### Determination of the biaxial strain in the (0001) plane that yields a target mean nearest-neighbour distance in WMoSe2S2 (P-6m2)

The target is a mean nearest-neighbour distance of 2.4503 Å for WMoSe2S2 (P-6m2), within 0.0010 Å. The corresponding biaxial strain in the (0001) plane is located by a sequence of PBE+D3(BJ) calculations in VASP 6.6.1. Runs can be performed at -4.5, -3, -1.5 and 0 % and at no other settings.

The search begins at 0 %, where the value is 2.4676 Å. The current value is too high. It is known that stretching a crystal usually moves its atoms apart. The search therefore moves to -1.5 %, which yields 2.4586 Å. Linear estimation from the last two results places the target near -2.9 %. The closest setting available is -3 %, where the value is 2.4504 Å. At -3 %, the value of 2.4504 Å falls within the tolerance, which concludes the search after three runs.